At which biaxial strain in its plane does the mean nearest-neighbour distance of TaS2 (single layer) reach 2.5054 Å, within 0.0010 Å? This was determined by CHGNet 0.3.0 calculations in the chgnet package. Calculations are available only at 0, +1, +2 and +4 %.

The value obtained at 0 %, the starting point, is 2.4821 Å. So far the value is too low. It is known that stretching a crystal usually moves its atoms apart. The search therefore continues with +2 %, and the result is 2.4908 Å. Continuing beyond the last setting to +4 % gives 2.5054 Å, as the previous step had not gone far enough. The result is within the tolerance, so no further runs are needed. The search required three runs in total.